To find the biaxial strain in the (0001) plane that brings the density of B2PN (R3m) to 3.20 g/cm³ (within 0.01 g/cm³), I ran a series of PBE calculations in GPAW. I can only run the calculations at -1.5, -0.75, 0, +0.75 and +1.5 %, so the answer has to come from one of those settings.

First I tried -0.75 %. That gives 3.16 g/cm³.

At this point the value is too low. Since stretching a crystal usually lowers its density, I moved to -1.5 %, which gave 3.20 g/cm³. That is within the tolerance, so I stopped there.